Finding the biaxial strain in the (110) plane that gives ZnS (zinc blende) the density we want

To find the biaxial strain in the (110) plane at which the density of ZnS (zinc blende) comes to 4.14 g/cm³ (within 0.01 g/cm³), I did a series of PBEsol calculations with SIESTA 5.4.2. For the setting itself, the options are limited to -2, -1, 0, +1 and +2 %.

Starting at 0 %, the calculation gave 4.23 g/cm³.
With the current value too high, and given that stretching a crystal usually lowers its density, the sensible next step was +2 %. It produced 4.14 g/cm³.
That was close enough, so the search ended after two runs.